Here we have 9 sheets that contain sulfur, and we want the one whose ionisation energy is 5.876 eV, give or take 0.050 eV. The ionisation energy of each candidate gets calculated with r2SCAN+D3(BJ) in VASP, one after the other. Just so it's clear where the structures come from, they had been relaxed with PBE+D3(BJ) beforehand, not with the method used for these values.

So we start from what earlier calculations give for the band gap of each candidate:

| candidate | form | band gap (eV) |
|---|---|---|
| GaInS2 | 4 layers | 1.69 |
| Al2SeS | single layer | 2.40 |
| Bi2S3 | parallel, S over S | 1.28 |
| GaS | single layer | 2.87 |
| InS | 2 layers | 1.84 |
| Sb4Te4SeS | 2 layers | 0.59 |
| LaBiS2O | 2 layers | 0.85 |
| SnSeS | single layer | 1.22 |
| GeS2 | 4 layers | 1.59 |

Because earlier results for sheets that contain sulfur show a larger band gap mostly paired with a higher ionisation energy, the band gap guides which candidate to try.

The search opens with GaInS2, with an ionisation energy of 5.950 eV. That is too high, so a crystal with a smaller band gap comes next: GeS2, with a band gap of 1.59 eV. It gives 5.908 eV. This is the crystal that meets 5.876 eV, and we stop.